The aim is to find the share of Pd replaced by Cu that brings the longitudinal speed of sound of Pd (fcc) to 4.524 km/s with a tolerance of 0.020 km/s. Calculations are carried out at the PET-OMAD-S level in UPET 0.3.1. No settings other than 0, 25, 75 and 100 % were included in the calculations.

Starting at 25 %, we obtain 4.608 km/s.
As the result lies above the target and the direction of change is not yet known, a second calculation is carried out at 75 %. It gives 4.866 km/s.
A straight line through the last two runs reaches the target at approximately 9 %. The nearest available setting, 0 %, gives 4.526 km/s.
Agreement with 4.524 km/s is thus achieved within the tolerance, concluding the search after three runs.